Among 15 crystals of four elements, a crystal with an effective electron mass of 0.26 mₑ, within 0.01 mₑ, was sought by calculating the effective electron mass of one candidate after another with TASK in VASP. The underlying structures are those obtained from an earlier relaxation with HSE06.

For each candidate, the minimum direct gap had already been calculated. These values are as follows.

```
candidate    structure  minimum direct gap (eV)
ZnAlAsSe           R3m                      2.9
MgInAgSe3           Cm                      1.4
Ga2BAs2P          Imm2                      1.2
AlCdNO          Pmc2_1                      2.7
Al2CuAsSe2       I-4m2                      1.9
CsRbPb2Br6      P4/mmm                      3.1
HfGeN2O             Cc                      5.1
CaInAgSe3           Cm                      1.5
ScAlIn2N4         Cmmm                      2.1
YAlIn2N4          Cmmm                      1.4
SrAlGaSe4       P4/nbm                      3.2
MgAlNO          Pmc2_1                      5.2
Al2CuAsTe2       I-4m2                      1.7
In2Ag2TeSe3         C2                      1.0
ZnAlNO          Pmc2_1                      3.8
```

Earlier results for crystals of four elements show that those with a larger minimum direct gap mostly have a larger effective electron mass, and this trend guided the choice. The search begins with SrAlGaSe4, which gives 0.33 mₑ. As the value is above the target, ZnAlAsSe is chosen next for its smaller minimum direct gap of 2.9 eV, and it gives 0.19 mₑ. From the last two results, a linear estimate points to a minimum direct gap of about 3.0 eV. Among the crystals not yet calculated, CsRbPb2Br6 lies nearest, at 3.1 eV, and gives 0.26 mₑ. This crystal is therefore the one that was sought, and the search ended there.